## Thickness of a film with (11-20) faces and the band gap of CdZnS2 (R3m)

This section determines the thickness of a film with (11-20) faces at which CdZnS2 (R3m) has a band gap of 2.531 eV, within 0.030 eV, using LDA in CP2K 2026.2. Runs are restricted to 3.9, 5.9, 7.9 and 9.8 Å, and no intermediate settings can be computed.

At 9.8 Å, the first run gives 1.854 eV.

A value that is too low, from a first run at an extreme setting, leaves settings on one side only. Next in line was 7.9 Å, which gave 2.002 eV.

The last step went the right way but not far enough, so the next run is at 5.9 Å, further on. It gives 2.120 eV.

Right direction, not far enough. Going further, to 3.9 Å, gives 2.526 eV.

The target of 2.531 eV is met within the tolerance, and no further runs are needed.

The table below gives every run in the order of execution.

```
thickness (Å)  band gap (eV)
9.8                    1.854
7.9                    2.002
5.9                    2.120
3.9                    2.526
```